We search for the biaxial strain in the (10-10) plane that brings the volume per atom of GaAlSb2 (P3m1) to 28.814 Å³ ± 0.030 Å³, using PET-OMAD-S in UPET. The accessible settings are limited to -1.5, -1, -0.5 and 0 %.

At -1.5 %, the first calculation yields 28.256 Å³. Because stretching a crystal usually gives it more volume, a value that is too low points to -1 % as the next setting. That run gives 28.440 Å³. By a linear estimate, the target lies at about +0.02 %. The next run uses 0 %, the nearest available, and gives 28.820 Å³. This meets the target within the tolerance, which ends the search.